A chosen density for KCdF3 (cubic perovskite), reached by varying the pressure

The target for KCdF3 (cubic perovskite) is a density of 4.51 g/cm³, within 0.03 g/cm³. The setting to find is the pressure, and LDA calculations in the unnamed plane-wave code are used for it. The available settings are 0, 3, 6 and 12 GPa, and no others.

Run one is at 0 GPa and yields 4.34 g/cm³. We are too low at the moment. Since pressure raises the density, 6 GPa is the sensible next step. It comes out at 4.65 g/cm³. A linear estimate from the last two points puts the target near 3.3 GPa. We run the closest available setting, 3 GPa, and get 4.50 g/cm³. That matches 4.51 g/cm³ within the tolerance, so no more runs are needed.